For LiAgBrCl (P4/mmm), the biaxial strain in the (100) plane is changed until the volume per atom is 21.630 Å³, within 0.040 Å³. All runs are done with PBE in GPAW 26.7.0. Only the values -2.4, -1.2, 0, +1.2 and +2.4 % can be sampled in the calculations.

At 0 %, the first run gives 21.933 Å³. The value so far is too high. We know that stretching a crystal usually gives it more volume. The next run therefore used -2.4 %. It gave 21.496 Å³. From a straight line through the last two points, the target lies at about -1.7 %. The run at -1.2 % gives 21.706 Å³. No setting meets the target. The settings -2.4 % and -1.2 % are neighbours, and the target of 21.630 Å³ lies between their results. Neither result is within the tolerance. The closest is -1.2 %, with 21.706 Å³. A straight line between the two results reaches the target at about -1.6 %.